Task: find the biaxial strain in the (001) plane at which the density of BaPd2SbP (P4mm) reaches 6.93 g/cm³, within 0.01 g/cm³. Each trial is a PBE calculation in VASP. Runs can only be set up at the following settings: -2, -1, 0, +1 and +2 %.

The first run, at 0 %, gives 7.00 g/cm³.

So far the result is too high, and it is known that stretching a crystal usually lowers its density. The search therefore continues with +1 % and obtains 6.93 g/cm³.

That is close enough to 6.93 g/cm³ to lie within the tolerance, so the search stops after two runs.